The task is to find the pressure at which Sc2AlIn3N6 (P1) has a density of 5.283 g/cm³. A result within 0.010 g/cm³ counts. We use PBE in VASP. Runs are possible at 0, 2.5, 5 and 7.5 GPa, and at no other setting.

The first run is at 5 GPa. It gives 5.368 g/cm³. We are too high at the moment. Recall that pressure raises the density. This points us to 0 GPa, which gives 5.188 g/cm³.

From a straight line through the last two results, we expect the target near 2.6 GPa. The nearest setting on offer is 2.5 GPa. There we get 5.280 g/cm³. The search ends here. 5.280 g/cm³ at 2.5 GPa meets the target of 5.283 g/cm³.